The task: find the strain along [0001] under uniaxial stress at which ZnS (P6_3mc) has a volume per atom of 20.054 Å³, give or take 0.030 Å³. Calculations with PBE, run in the unnamed code, will answer it. You cannot pick any value you like here. Runs are possible at -2.4, -1.2, 0, +1.2 and +2.4 %, and at no other settings.

Our first try is at 0 %, and it gives 20.168 Å³.

So far the value is too high. Since stretching a crystal usually gives it more volume, the next setting should lie on the side this points to, so we try -1.2 %. It gives 20.038 Å³. Here the result matches the target of 20.054 Å³ within the tolerance, and the search ends.